**Setting the density of states near the Fermi level of As3Se2S (P-3m1) by adjusting the pressure**

Using LDA in SIESTA, we look for the pressure that brings the density of states near the Fermi level of As3Se2S (P-3m1) to 0.459 states/eV per atom, within 0.006 states/eV per atom. Any answer must be taken from the settings that can actually be run, which are 0, 5, 10, 15 and 20 GPa.

The first run, at 5 GPa, gives 0.491 states/eV per atom.

That is too high, and a single run does not show which way to go, so a second run is made at 15 GPa. It gives 0.446 states/eV per atom.

A linear estimate from the last two runs gives about 12.1 GPa. The nearest setting we can use is 10 GPa, and it yields 0.462 states/eV per atom.

That is within the tolerance, and the search is complete.